Here we're looking for the pressure that gives Al (fcc) an entropy at 298 K of 25.1 J/(K·mol of atoms), within 0.2 J/(K·mol of atoms). The calculations are done with PET-OMAD-S in UPET 0.3.1. Keep in mind that the choices are 0, 2.5, 5 and 10 GPa. We can't do a run at any other setting.

Starting at 0 GPa, we get 26.6 J/(K·mol of atoms). Here the first run already used the outermost setting and landed too high. With only one side left to try, we take 2.5 GPa, and the result is 25.1 J/(K·mol of atoms). So we're within the tolerance, and that ends the search.